The task is to locate the biaxial strain in the (001) plane for which the in-plane stress of MnAlCo2 (Heusler) equals 1.96 GPa, with a tolerance of 0.40 GPa. All runs use PBEsol in VASP. Because the runs were restricted to -1.5, -0.75, +0.75 and +1.5 %, intermediate settings are not considered here.

For the first run, at +1.5 %, the value obtained is 4.10 GPa.
Given that more stretching needs more tensile stress, and that the present value is too high, the setting -0.75 % follows. Its result is -1.98 GPa.
From a straight line through the latest two points, the target is expected at about +0.71 %. The next run therefore uses +0.75 %, the closest available setting, and yields 2.03 GPa.
Since the target of 1.96 GPa is met within the tolerance, the search stops here.